Among 10 single layers, we look for an effective hole mass of 0.27 mₑ, allowing a tolerance of 0.05 mₑ. The effective hole mass is computed with r2SCAN in VASP, one candidate at a time.

The band gap of each candidate is known from earlier calculations and is listed in the following table.

```json
[
  {"candidate": "ZnSn3O4", "band gap (eV)": 2.937},
  {"candidate": "GaN", "band gap (eV)": 2.706},
  {"candidate": "Sn6TeSe10S", "band gap (eV)": 0.917},
  {"candidate": "ScBiSb2Se6", "band gap (eV)": 1.115},
  {"candidate": "HfSn2Se3S3", "band gap (eV)": 0.782},
  {"candidate": "BN", "band gap (eV)": 5.240},
  {"candidate": "Al8Te4Se3S", "band gap (eV)": 1.873},
  {"candidate": "GeAs", "band gap (eV)": 1.832},
  {"candidate": "AlN", "band gap (eV)": 3.470},
  {"candidate": "ScGe2SbS5", "band gap (eV)": 0.959}
]
```

Earlier results for single layers show a tendency for the effective hole mass to be larger when the band gap is larger. This is used to guide the selection.

The search begins with AlN. Its effective hole mass is 1.49 mₑ. The result lies above the target. Moving to a smaller band gap, we calculate Al8Te4Se3S (band gap 1.873 eV) and find 0.24 mₑ. With this result, the crystal sought has been found, after two runs in total.